For Ta (bcc), we want to find the biaxial strain in the (001) plane at which the c-axis product of resistivity and mean free path comes to 4.202 ×10⁻¹⁶ Ω m², within 0.010 ×10⁻¹⁶ Ω m². We answer this with calculations using PBEsol in the unnamed code. It helps to know from the start that runs are possible only at -1, -0.5, +0.5 and +1 % and at no setting in between.

We begin at -1 %. This first run gives 4.242 ×10⁻¹⁶ Ω m². A value that is too high at an extreme setting narrows the search a good deal: only the settings on one side are left. Following this, we move on to +0.5 %. The calculation gives 4.092 ×10⁻¹⁶ Ω m². The last two runs define a straight line, and that line reaches the target near -0.60 %. The closest setting on offer is -0.5 %. It gives 4.201 ×10⁻¹⁶ Ω m². Because this is within the tolerance, the search is finished after three runs.